Which of 9 crystals that contain sulfur has a formation energy of -0.669 eV/atom, within 0.050 eV/atom? Runs with PET-MAD-S 1.6 in UPET test one candidate at a time. Known mean atomic mass of the candidates:

| candidate | mean atomic mass (u) |
|---|---|
| Li3NbS4 (P-43m) | 30.2 |
| TiS2 (Fd-3m) | 37.3 |
| Sn2SeS (P4/nmm) | 87.1 |
| Ge2TeS (P4/mmm) | 76.2 |
| GaCu2BS4 (I-4) | 42.0 |
| ZnS (NiAs type) | 48.7 |
| GaInTeS2 (Imm2) | 75.3 |
| Cd4TeS3 (P3m1) | 84.2 |
| Hg5Te4S (I4/mmm) | 154.5 |

Earlier data on crystals that contain sulfur: mean atomic mass and formation energy mostly rise together. So a higher mean atomic mass points to a higher formation energy. This guides the selection.

Run 1 is for Ge2TeS. It gives -0.002 eV/atom. Too high. So the next candidate has a lower mean atomic mass. This is TiS2, at 37.3 u. Result: -1.523 eV/atom. A linear estimate places the target near a mean atomic mass of 59.1 u. The next candidate is ZnS (48.7 u), the closest of those remaining, with a result of -0.697 eV/atom. This crystal meets the target. The search is complete.